Among 8 crystals of space group P-42m, one with a shear modulus of 17 GPa within 2 GPa is sought. Each candidate is calculated separately using r2SCAN in the unnamed code. The following table gives the formation energy of every candidate. These values come from earlier calculations.

| candidate | formation energy (eV/atom) |
|---|---|
| Ga4SbAs2P | −0.3757 |
| ZnAl2Te4 | −0.5721 |
| FeCu3Se2S2 | −0.3371 |
| ScAlGa2N4 | −1.1181 |
| Al4SbAs2P | −0.5269 |
| LiCuS | −0.8369 |
| Zn2CdSb2P4 | 0.1743 |
| ScAlIn2N4 | −0.8637 |

Among crystals of space group P-42m, a higher formation energy has mostly gone together with a lower shear modulus in earlier results, and the choice was made accordingly.

Starting with Ga4SbAs2P, the calculated shear modulus is 45 GPa. The value exceeds the target. Next is Zn2CdSb2P4, whose formation energy is higher, at 0.1743 eV/atom. The result is 8 GPa. The result is too low, so a crystal with a lower formation energy is chosen next: FeCu3Se2S2, with −0.3371 eV/atom. It gives 20 GPa. Based on the results and the rule used to guide the search, the crystal sought should have a formation energy between −0.3371 eV/atom and 0.1743 eV/atom. None of the remaining candidates falls within these limits, so the search was stopped. The nearest value came from FeCu3Se2S2 (20 GPa).